Selecting from crystals of space group P4mm that contain oxygen a crystal with a wanted band gap

Problem: 11 crystals of space group P4mm that contain oxygen are candidates for a band gap of 4.523 eV, within 0.100 eV. We calculate them one by one with G0W0@PBE in VASP. Before these calculations, the crystal structures were relaxed with r2SCAN. The mean atomic mass of each candidate is already known:

| candidate | mean atomic mass (u) |
|---|---|
| KNbO3 | 36 |
| BaTiO3 | 47 |
| CaTiO3 | 27 |
| MgHfO3 | 50 |
| CaZrPb2O6 | 64 |
| SnPbO3 | 75 |
| SrTiPb2O6 | 65 |
| CaHfPb2O6 | 73 |
| MgZrO3 | 33 |
| Ba2TiSnO6 | 54 |
| MgTiO3 | 24 |

Earlier results for crystals of space group P4mm that contain oxygen show that a higher mean atomic mass mostly goes with a smaller band gap. This guides the choice.

Calculating MgHfO3 first yields a band gap of 3.482 eV. Too low, so the next pick has a lower mean atomic mass: MgZrO3, 33 u, giving 3.630 eV. To bring the value up, we choose a lower mean atomic mass. MgTiO3 has 24 u and gives 4.571 eV. Its value matches 4.523 eV within the tolerance, so this is the crystal looked for.